The density of Al2Ga2InP5 (Imm2) is to be brought to 3.59 g/cm³, with a tolerance of 0.01 g/cm³, by varying the biaxial strain in the (010) plane. All values are obtained from vdW-DF-cx calculations in SIESTA. Only a limited set of settings is available for the calculations, namely -3.6, -2.4, -1.2 and 0 %.

First, the calculation is carried out at 0 %. The result is 3.53 g/cm³. The next setting is fixed by the observation that stretching a crystal usually lowers its density. As the present value is too low, the run is made at -2.4 %. It gives 3.65 g/cm³.

Drawing a straight line through the two most recent results places the target at about -1.2 %. The calculation is carried out at -1.2 %, the setting closest to this, giving 3.59 g/cm³. The required value, 3.59 g/cm³, is reproduced within the tolerance, and the search is concluded.